## Searching crystals that contain germanium for a target minimum direct gap

We seek, among 10 crystals that contain germanium, a crystal whose minimum direct gap equals 0.90 eV to within 0.04 eV, calculating the minimum direct gap of each candidate in turn with GPAW using LDA. All crystals were first relaxed at the rev-vdW-DF2 level, and these structures were then used throughout.

The table below gives the mean atomic mass of each candidate, which is known beforehand.

```
candidate	structure	mean atomic mass (u)
Ga2Ge2O5	P-3m1	41
GeSb2Te3Se	Pm	111
GeTe	Cmcm	100
GeSnSeS	Pmc2_1	76
GeSnS2	Cmc2_1	64
GeC	P6_3/mmc	42
GeC	P-6m2	42
GeSnO2	P4/nmm	56
GeH4	P2_12_12_1	15
Ge3PbSe2S2	Imm2	81
```

For crystals that contain germanium, earlier results show that the mean atomic mass and the minimum direct gap mostly move in opposite directions, with a higher mean atomic mass usually coinciding with a smaller minimum direct gap, and the search made use of this.

The first candidate is GeH4, whose minimum direct gap comes out as 5.27 eV. Too high a result leads next to GeSb2Te3Se, whose mean atomic mass of 111 u is higher, and the calculation gives 0.32 eV. Joining the last two results by a straight line suggests a mean atomic mass near 100 u. The nearest remaining candidate is GeTe, with 100 u, for which the result is 0.63 eV. On a linear estimate from the two latest results, the target corresponds to a mean atomic mass of roughly 90 u, so Ge3PbSe2S2 (81 u), the closest of those left, is calculated next and yields 0.31 eV. With Ge3PbSe2S2 the search moves away from the target, which indicates that the mean atomic mass alone does not decide the outcome. As the result falls short of the target, the search turns to a crystal with a lower mean atomic mass, namely GeSnS2 (64 u), and obtains 0.90 eV. As this result meets the target within the tolerance, this crystal is the one being looked for, and the search was complete after five runs.